For ReWMo2Se8 (Pmm2), the biaxial strain in the (010) plane is varied until the in-plane stress is within 0.3 GPa of 2.5 GPa. The runs use PBE+D3(BJ) in GPAW 26.7.0. Only the following settings can be computed: -2, -1, +1 and +2 %.

At -2 %, the first calculation gives -4.3 GPa. The last result is too low. Given that more stretching needs more tensile stress, the search moves to -1 %. This setting yields -2.0 GPa. A linear estimate based on the last two runs gives roughly +1.0 %. The next run uses +1 %, nearest to that, and yields 1.8 GPa. The change was in the right direction but too small. A run further on, at +2 %, gives 3.4 GPa. No setting meets the target. +1 % and +2 % are neighbouring settings whose results bracket 2.5 GPa, but neither lies within the tolerance. The closer one is +1 %, with 1.8 GPa. A straight line between the two results reaches 2.5 GPa at about +1.4 %.